## Biaxial strain in the (100) plane as a means of setting the minimum direct gap of LiPSe2 (Cc)

The following runs, performed with WC in ABINIT, seek the biaxial strain in the (100) plane that brings the minimum direct gap of LiPSe2 (Cc) to 0.976 eV, with a tolerance of 0.010 eV. Relaxation of the crystal structures had been carried out beforehand with PBE. Calculations are available only at the following settings: 0, +0.8, +1.6 and +2.4 %.

The first run, at +2.4 %, gives 1.098 eV. At the extreme setting used first, the value was too high. This leaves only the settings on one side to be tried. The run at +0.8 % gives 0.975 eV.

With this result inside the tolerance, the search is complete after two runs. If the runs are interpolated, a value of precisely 0.976 eV corresponds to a setting of approximately +0.813 %.